**Which number of layers gives HfS2 (CdI2 type) the electron affinity we want?**

The task is to find the number of layers at which HfS2 (CdI2 type) has an electron affinity of 5.320 eV, within 0.006 eV, using optB88-vdW calculations in Quantum ESPRESSO. Structural relaxation was done beforehand, with PBE+D3(BJ). Runs are possible at 1, 2, 3 and 4 layers, and at no other settings.

To begin with, a calculation at 4 layers yields 5.435 eV. With the first run at a limit of the range and its value too high, the remaining candidates all lie on one side. Trying 2 layers next gives 5.386 eV. The direction was right but the distance was not, so 1 layer comes next, with a result of 5.317 eV. With that, the target of 5.320 eV is met within the tolerance after three runs.